MgZnSe2 (R3m): adjusting pressure to reach a set volume per atom

Task: find the pressure at which the volume per atom of MgZnSe2 (R3m) reaches 22.3 Å³, within 0.1 Å³. Calculations with PBEsol+D3(BJ) in GPAW 26.7.0 answer this. The available settings are 0, 1.5, 3, 4.5 and 6 GPa, and nothing in between can be run.

At 0 GPa, the first result is 23.4 Å³. So far the result is too high, and pressure lowers the volume per atom. That points to 3 GPa, which gives 22.4 Å³. Here the search ends, since the result is within the tolerance.